### Selecting among crystals of space group P4/mmm by effective electron mass

Which of 11 crystals of space group P4/mmm reaches an effective electron mass of 0.19 mₑ, to within 0.02 mₑ? Candidates are calculated in turn with PBE in SIESTA. The crystal structures had been relaxed beforehand with r2SCAN. For each candidate, the band gap is known from earlier calculations and appears in the following table.

| candidate | band gap (eV) |
|---|---|
| SrCaZr2O6 | 3.25 |
| Ba2ZrPbO6 | 0.36 |
| Ba2HfTiO6 | 2.32 |
| HfSnSO2 | 0.71 |
| SrCaTi2O6 | 1.86 |
| BaHfSO2 | 1.99 |
| BaHf2PbO6 | 3.47 |
| KLaHf2O6 | 3.46 |
| Mg2ScNbO6 | 0.98 |
| Cs2ZnPbBr6 | 1.12 |
| SrCaHf2O6 | 3.68 |

Among crystals of space group P4/mmm, a larger band gap mostly goes with a larger effective electron mass, according to earlier results. The search uses this trend to pick the next candidate.

First, Ba2HfTiO6 is calculated, giving an effective electron mass of 0.63 mₑ.

This is too high, so a crystal with a smaller band gap is next: Ba2ZrPbO6, with 0.36 eV. It gives 0.19 mₑ.

This crystal is the one sought, which ends the search after two runs.